Calculations with PET-OMat-S in UPET, carried out for one candidate at a time, are used to find which of 9 crystals that contain gallium has a maximum zone-centre phonon frequency without LO shift of 620.6 cm⁻¹ within 10.0 cm⁻¹. From earlier calculations, the candidates have the following values of volume per atom.

| candidate | structure | volume per atom (Å³) |
|---|---|---|
| GaGeSnSb3Te8 | Pm | 30.9 |
| Ga3In4AsN6 | R3m | 15.9 |
| GaB2As3 | Imm2 | 16.8 |
| Ga2In2SbAs2P | Pmm2 | 27.3 |
| AlGa5As6 | Pm | 23.8 |
| GaB5As3P3 | P3m1 | 14.1 |
| GaInO3 | P6_3/mmc | 12.0 |
| Al2GaInSb4 | Pm | 31.7 |
| Al2Ga3Sb2As3 | R3m | 26.3 |

Earlier results for crystals that contain gallium show that those with a larger volume per atom mostly have a lower maximum zone-centre phonon frequency without LO shift. This trend guides the choice of candidates. The initial calculation, for Al2GaInSb4, yields 297.0 cm⁻¹. The value lies below the target. The search therefore moves to GaB2As3, with a smaller volume per atom of 16.8 Å³, and obtains 620.2 cm⁻¹. With its result inside the tolerance, this crystal is the one sought, and no further candidates are examined.